Finding the biaxial strain in the (001) plane at which Mn4ZnO8 (C2/m) reaches a chosen mean nearest-neighbour distance

The task in this exercise is to find the biaxial strain in the (001) plane that brings the mean nearest-neighbour distance of Mn4ZnO8 (C2/m) to 1.991 Å, to within 0.001 Å, using CHGNet 0.3.0 as implemented in the chgnet package. Calculations are available only at the following settings: 0, +0.8, +1.6 and +2.4 %.

We begin at 0 % and obtain 1.988 Å. Recall that stretching a crystal usually moves its atoms apart. The value so far being too low, the next run takes +0.8 %, and the result is 1.993 Å. No setting meets the target of 1.991 Å. Its value falls between the results for 0 % and +0.8 %, which are neighbours, but both miss it. Of the two, +0.8 % comes closest at 1.993 Å, and linear interpolation places the target at about +0.48 %.